Finding the biaxial strain in the (001) plane that gives Mg2Zn3O5 (Cm) a target strain normal to the plane

The goal is the biaxial strain in the (001) plane that brings the strain normal to the plane of Mg2Zn3O5 (Cm) to -2.53 %, within 0.30 %. We calculate with PBEsol in VASP 6.6.1. Runs exist only at the following settings: -2.4, -1.2, +1.2 and +2.4 %.

We start at -2.4 % and obtain 3.09 %.

The current value is too high, and a crystal that is stretched in a plane usually gets thinner across it. The search therefore continues with -1.2 %, where it finds 1.56 %.

A straight line through the last two runs reaches the target at about +2.0 %. The nearest available setting is +2.4 %, which gives -3.33 %.

The runs at -1.2 % and +2.4 % enclose the target. A run at +1.2 %, between the two, yields -1.62 %.

No setting meets the target. The results at +1.2 % and +2.4 %, two neighbouring settings, bracket -2.53 %, but neither lies within the tolerance. The closest is +2.4 %, with -3.33 %, and a straight line between the two results reaches the target at about +1.8 %.